The goal is a minimum direct gap of 4.060 eV for ZrO2 (P4_2/nmc), within 0.010 eV. We change the biaxial strain in the (001) plane and calculate the minimum direct gap with PBE, using SIESTA. Only the settings -3.6, -2.4, -1.2 and 0 % can be used for the runs.

We start at -2.4 %. The result is 4.141 eV.

Too high. With only one run, the direction is unknown. So we try -1.2 % next and get 4.064 eV.

This lies within the tolerance. The search took two runs.